This entry tracks a search over biaxial strain in the (11-20) plane for SiC (P6_3mc). The target is a mean nearest-neighbour distance of 1.8978 Å within 0.0010 Å, and each run uses PBEsol in VASP 6.6.1. Available settings for the runs: -1, 0, +1 and +2 %, and no others.

First run at +1 %: 1.8919 Å.

Result too low at this point. It is known that stretching a crystal usually moves its atoms apart. Following that, +2 % was tried and gave 1.8982 Å. Close enough to 1.8978 Å. Done after two runs.